For Si3Ge3N8 (P-6), we seek the share of N replaced by O at which the maximum gap near the Fermi level comes to 2.54 eV within 0.05 eV, using PBEsol calculations in GPAW. Calculations are available only at 0, 4.17, 6.25 and 12.5 %, so the answer must be chosen from these settings.

In the first run, at 4.17 %, the value obtained is 2.66 eV.

The value is above the target. As a single point gives no direction, the next run is at 12.5 %, which yields 2.16 eV.

A straight line through the two latest results gives about 6.2 % for the target. The nearest available setting, 6.25 %, yields 2.54 eV.

The result is within the tolerance, which ends the search after three runs.

A complete list of the runs, in the order they were made, appears in the table below.

| share replaced (%) | max. gap near the Fermi level (eV) |
|---|---|
| 4.17 | 2.66 |
| 12.5 | 2.16 |
| 6.25 | 2.54 |